# Determination of the share of Se replaced by Te at which Cd4Se3S (P-43m) attains a target volume per atom

The question addressed was at which share of Se replaced by Te the volume per atom of Cd4Se3S (P-43m) attains 28.555 Å³, within 0.200 Å³. It was answered by PBEsol calculations performed with GPAW. The accessible settings are restricted to 0, 33.3, 66.7 and 100 %, and no runs are possible at any other value.

The search was started at 66.7 %. The result was 29.892 Å³. With the value above the target and only one run available, a second point was required. At 33.3 %, 28.490 Å³ was obtained. The target of 28.555 Å³ is thus met within the tolerance, and the search is ended after two runs.